Finding the biaxial strain in the (010) plane that gives Na6LiAgS4 (C2/m) a chosen strain normal to the plane

At which biaxial strain in the (010) plane does the strain normal to the plane of Na6LiAgS4 (C2/m) reach -1.580 %, within 0.200 %? This section answers the question with PET-OMat-S calculations in UPET. Keep in mind that the settings are fixed in advance. Only -2, -1, +1 and +2 % can be used.

We start at -2 %. This gives 1.764 %.

To correct a value that is too high, we use the fact that a crystal that is stretched in a plane usually gets thinner across it. This leads to +1 %, and the run gives -0.848 %.

Following a straight line through the last two points, the target should lie near +1.8 %. So the next run is at +2 %, the closest setting, and gives -1.660 %.

Since this is close enough to -1.580 %, the search is complete.